# Search over strain along [001] under uniaxial stress for a target transverse strain in TeO2 (P4_12_12)

At what strain along [001] under uniaxial stress does the transverse strain of TeO2 (P4_12_12) come to -0.376 %, within 0.040 %? To answer this, we carried out TM calculations with VASP 6.6.1. Only the settings -2, -1, +1 and +2 % are accessible in these calculations.

At +1 %, the first calculation yields -0.193 %. At this point the value is too high. It is known that a crystal that is stretched in one direction usually shrinks across it. Following this, we chose +2 %, which gives -0.369 %. This is within the tolerance, so the search is complete.